The aim is to find the pressure at which the density of BeSO4 (I-4) reaches 2.58 g/cm³, within 0.02 g/cm³. Calculations with PBEsol in VASP answer this. The available runs cover the settings 0, 1.5, 3 and 4.5 GPa. No other setting can be run.

A first calculation is made at 0 GPa. It yields 2.45 g/cm³. It is known that pressure raises the density. With the current value too low, this fixes the side on which the next setting lies. The run at 3 GPa gave 2.68 g/cm³. A linear estimate from the last two results points to about 1.7 GPa. The run at 1.5 GPa, the closest available setting, gives 2.57 g/cm³. The result meets the target of 2.58 g/cm³ within the tolerance. No further run is needed, and the search ends after three runs.